Aim: among 10 crystals of space group P-4m2 that contain oxygen, find one with a minimum direct gap of 3.291 eV, within 0.200 eV. Candidates are calculated one by one with PBE0@PBE in GPAW. Relaxation of the structures was done earlier with r2SCAN, not with the method used here. The table gives the known mean atomic mass for every candidate.

| candidate | mean atomic mass (u) |
|---|---|
| ZrSi3O8 | 25.29 |
| Si3GeO8 | 23.74 |
| LaTaO4 | 63.98 |
| Zr3HfO8 | 48.35 |
| TaAsO4 | 53.31 |
| Zn3CdO4 | 46.57 |
| Si3SnO8 | 27.58 |
| Mg3CdO4 | 31.17 |
| YTaO4 | 55.64 |
| TaBiO4 | 75.65 |

The choice is guided by earlier results for crystals of space group P-4m2 that contain oxygen: a higher mean atomic mass has mostly come with a smaller minimum direct gap.

ZrSi3O8 comes first. Its minimum direct gap is 7.177 eV. To come down, the next choice is LaTaO4, whose mean atomic mass of 63.98 u is higher. It gives 5.196 eV. This is too high. The next candidate should have a higher mean atomic mass. TaBiO4, at 75.65 u, gives 3.393 eV. With this result the search has found its crystal, after three runs.